Which of 8 crystals that contain strontium has a formation energy of -0.92 eV/atom, within 0.07 eV/atom? To answer this, the formation energy is calculated for one candidate at a time with PBEsol in VASP.

For each candidate, the mean nearest-neighbour distance is already known from previous calculations and is tabulated below.

```
candidate              mean nearest-neighbour distance (Å)
SrLiO2 (P4/mmm)                                       2.11
Sr2CoTeO6 (I4/m)                                      2.09
SrPCl (I4mm)                                          2.50
SrTi2B2O7 (R32)                                       1.58
SrCaGa8 (Cmmm)                                        2.68
NaSrAs (half-Heusler)                                 3.09
Sr2HfRuO6 (C2/m)                                      2.10
SrO2 (I4/mmm)                                         1.85
```

In earlier results for crystals that contain strontium, a higher formation energy was mostly found where the mean nearest-neighbour distance was larger. This relation, limited to crystals that contain strontium, is used to select candidates. The first candidate is Sr2CoTeO6, with a formation energy of -1.95 eV/atom. The result is below the target, which points to a crystal with a larger mean nearest-neighbour distance. SrPCl, whose mean nearest-neighbour distance is 2.50 Å, gives -0.88 eV/atom. Being within the tolerance, this crystal satisfies the search, and no further candidates are examined.